For BaSrTiSnO6 (Pmmm), we search for the pressure that gives a minimum direct gap of 2.944 eV within 0.008 eV, calculating each setting with PBE in VASP. Keep in mind that calculations are available only at 0, 2.5, 5 and 7.5 GPa, so the answer has to be one of these settings.

Starting at 0 GPa, we find 2.833 eV. A value that is too low at an extreme setting leaves only one direction open. Accordingly, 2.5 GPa was examined next, and it gave 2.890 eV. The linear estimate through the last two runs is about 4.9 GPa. At 5 GPa, the nearest setting available, the result is 2.944 eV. The target is met within the tolerance, and the search is complete.